Goal of this workflow: among 14 crystals of space group R3, find one whose longitudinal speed of sound is within 0.1 km/s of 6.7 km/s. The candidates are calculated one at a time in SevenNet 0.13.0 at the SevenNet-0 level.

Each candidate's volume per atom is known from previous calculations and is listed below.

| candidate | volume per atom (Å³) |
|---|---|
| ScFeBi2O6 | 13.448 |
| Ti2ZnNiO6 | 10.519 |
| Y2AlInO6 | 12.484 |
| ScIn3O6 | 12.974 |
| ScAlIn2O6 | 11.627 |
| Mg2GeSnO6 | 10.901 |
| LuAlGa2O6 | 10.482 |
| ScAl3O6 | 9.451 |
| Ba3CaMg2B3O9F3 | 14.577 |
| Hf2FeNiO6 | 11.859 |
| ScGa3O6 | 10.527 |
| CsNaPb2F6 | 20.753 |
| TaWMoP3 | 14.955 |
| CaZn5O6 | 13.138 |

For crystals of space group R3, earlier calculations suggest that as volume per atom rises, longitudinal speed of sound tends to fall. The choice of the next candidate follows this trend. We start with ScGa3O6, which gives 7.2 km/s. Too high, so we pick a candidate with a larger volume per atom. Hf2FeNiO6 has 11.859 Å³ and gives 4.5 km/s. The last two results, joined by a straight line, point to a volume per atom near 10.774 Å³. Running Mg2GeSnO6, whose volume per atom of 10.901 Å³ is the nearest among those left, gives 6.9 km/s. Above target. Going to a larger volume per atom, we calculate ScAlIn2O6 (11.627 Å³) and get 6.7 km/s. This crystal meets the target within the tolerance. The search took four runs in total.